## Selection of cadmium-doped crystals by substitution energy

Calculations with PBE+D3(BJ) in GPAW 26.7.0 are used to search 12 cadmium-doped crystals for a substitution energy of 1.09 eV, within 0.03 eV. One candidate is calculated at a time.

The table below lists the distance to the site's neighbours of each candidate, as known from earlier calculations.

```
candidate   crystal structure                                                                 defect  mean distance to neighbours (Å)
GaInTe2                 P-6m2                                             Cd-doped, cell of 32 atoms                             2.78
GaInSe2                   R3m                                             Cd-doped, cell of 28 atoms                             2.68
GaSe                    P-6m2                                             Cd-doped, cell of 32 atoms                             2.59
Ga3InTe4                 P3m1                                             Cd-doped, cell of 32 atoms                             2.74
GaTe                 P6_3/mmc                                             Cd-doped, cell of 32 atoms                             2.72
Ga2SeS                   P3m1                                             Cd-doped, cell of 32 atoms                             2.52
Ga3InSe4                 P3m1                                             Cd-doped, cell of 48 atoms                             2.61
GaIn3Se2S2               P3m1     Cd-doped, −3% biaxial strain in the (0001) plane, cell of 32 atoms                             2.63
GaS                  P6_3/mmc  Cd-doped, −2.25% biaxial strain in the (0001) plane, cell of 32 atoms                             2.49
Ga3Te2Se                 C2/m                                             Cd-doped, cell of 36 atoms                             2.71
InS                  P6_3/mmc                                             Cd-doped, cell of 32 atoms                             2.59
GaInSeS                   R3m                                             Cd-doped, cell of 28 atoms                             2.61
```

For cadmium-doped crystals, earlier results indicate that the substitution energy is mostly lower where the distance to the site's neighbours is larger. This trend is used to select the next candidate.

The search begins with Cd-doped GaInSe2. Its substitution energy is calculated as 0.64 eV.

Since the result falls short of the target, the next candidate should have a smaller distance to the site's neighbours. This is Cd-doped GaSe (2.59 Å), which gives 1.09 eV.

The search is therefore complete, with this crystal as the result after two runs.